**Solution: choosing the pressure that gives ZrRu (CsCl type) its wanted Fermi velocity**

For ZrRu (CsCl type), find the pressure at which the Fermi velocity comes to 6.151 ×10⁵ m/s within 0.030 ×10⁵ m/s. Each run is a calculation with PBE in Quantum ESPRESSO. At settings other than 0, 3, 6 and 12 GPa, no runs are possible.

Run one is made at 0 GPa and gives 5.996 ×10⁵ m/s. Result of the first run: too low, at an extreme setting. That leaves the settings on one side only. Next: 6 GPa, which gives 6.318 ×10⁵ m/s. A straight line through the last two runs reaches the target at about 2.9 GPa. The nearest available setting is 3 GPa, which gives 6.160 ×10⁵ m/s. This is within the tolerance, so the search ends here.

For reference, here are all the runs in the sequence in which they were made.

| pressure (GPa) | mean Fermi velocity (×10⁵ m/s) |
|---|---|
| 0 | 5.996 |
| 6 | 6.318 |
| 3 | 6.160 |